The target is a volume per atom of 21.97 Å³, within 0.80 Å³. There are 15 crystals of space group Pm-3m to choose from. Candidates are calculated one by one, using PBEsol in SIESTA.

The mean atomic mass is already available for all candidates. The table gives it.

```
candidate,mean atomic mass (u)
Ca3AsP,45.23
Mg3CuO4,25.06
Mg3SiTe,45.72
YB6,21.97
Cd3PbS4,84.08
NaLi3H4,5.98
ScAg3C,76.12
ZrNb3N4,53.25
Zn4TeSe3,78.25
Li8TeS3,23.28
CsNa3Cl4,42.96
Lu4O,143.18
La3InSi,111.93
La3AlC,91.14
Se,78.97
```

For crystals of space group Pm-3m, earlier results link two properties. When the mean atomic mass is higher, the volume per atom is mostly larger. The search follows this trend. First comes La3InSi. Its result is 35.38 Å³. The result is above the target. A crystal with a lower mean atomic mass is needed. ZrNb3N4 has a mean atomic mass of 53.25 u, and it gives 10.91 Å³. A straight line through the last two results puts the target at a mean atomic mass of about 79.77 u. Among the crystals left, Se comes nearest, at 78.97 u. It gives 22.25 Å³. This crystal meets the target of 21.97 Å³. The search is complete.